Here is a search problem. For ZnO (zinc blende), at which share of Zn replaced by Mg does the bulk modulus come to 127.0 GPa within 2.0 GPa? The runs use rigid-ion Morse in LAMMPS 22 Jul 2025. For this exercise, a calculation can be done at 0, 25, 50, 75 and 100 %, but not in between or beyond these values.

Our first try is at 25 %, and it comes out at 143.3 GPa.

We are above the target and need a second point to find the direction. At 75 %, the result is 128.3 GPa.

We are within the tolerance now, and the search stops.